## Thickness of a film with (11-20) faces needed for a given surface energy in Si3GeC2 (P3m1)

The question here is at which thickness of a film with (11-20) faces the surface energy of Si3GeC2 (P3m1) reaches 0.828 J/m², within 0.010 J/m². It is answered with PBEsol calculations in GPAW. Calculations for this entry are available only at 4.9, 6.5, 8.1 and 9.8 Å.

The search begins at 8.1 Å, where the result is 0.925 J/m².

The value is too high so far, and with a single data point the direction is not yet known. The second run, at 4.9 Å, comes out at 1.112 J/m².

This went the wrong way. At 9.8 Å, on the other side, the result is 0.832 J/m².

The value is close enough to the target of 0.828 J/m², which ends the search after three runs.